The question considered is which of 12 films that contain calcium reaches an ionisation energy of 4.69 eV, with a tolerance of 0.20 eV. The ionisation energy is computed candidate by candidate, with r2SCAN in VASP. The table below lists, for each candidate, the band gap obtained in earlier calculations.

\begin{tabular}{lrrr}
\hline
candidate & crystal structure & film & band gap (eV) \\
\hline
CaAl2O4(010) & P2\_1/m & 9.4 Å & 4.620 \\
CaZnO2(11-20) & R-3m & 4.8 Å & 1.381 \\
CaLaAlO4(100) & I4mm & 3.7 Å & 3.596 \\
CaMg2Sb2(10-11) & P-3m1 & 17.7 Å & 1.164 \\
CaCuP(11-20) & P6\_3/mmc & 8.0 Å & 0.991 \\
CaCN2(11-20) & R-3m & 5.6 Å & 2.917 \\
BaSrCa2Sb2O(100) & I4mm & 9.6 Å & 0.576 \\
CaGaGeH(11-20) & P3m1 & 4.2 Å & 0.695 \\
SrCaZn4P4(010) & C2/m & 8.0 Å & 1.622 \\
SrCaSb(100) & I4/mmm & 4.8 Å & 0.409 \\
CaI2(001) & Pnnm & 4.5 Å & 4.697 \\
CaF2(010) & Pmc2\_1 & 4.2 Å & 6.584 \\
\hline
\end{tabular}

The choice of candidate is guided by earlier results for films that contain calcium: where the band gap is larger, the ionisation energy is mostly higher as well.

Calculated first, CaZnO2(11-20) has an ionisation energy of 4.03 eV. Since the result is below target, SrCaZn4P4(010) is chosen for its larger band gap of 1.622 eV. It gives 4.18 eV. This result is too low. A crystal with a larger band gap is therefore next. This is CaCN2(11-20), with a band gap of 2.917 eV. It gives 4.21 eV. Too low, so the search moves to a larger band gap. CaLaAlO4(100), with 3.596 eV, gives 4.77 eV. With this result the target of 4.69 eV is met within the tolerance, and this crystal is therefore the answer.